Task: find the strain along [110] under uniaxial stress at which the density of AlPt3 (Cu3Au type) reaches 16.868 g/cm³, within 0.010 g/cm³. Each run calculates the density with EAM in LAMMPS. Each run must use one of the following settings: -1.5, 0, +1.5 and +3 %.

A first run at +3 % yields 16.800 g/cm³.

So far the value is too low. Given that stretching a crystal usually lowers its density, +1.5 % is run next and produces 16.868 g/cm³. This meets the target 16.868 g/cm³ within the tolerance. The search ends here, after two runs.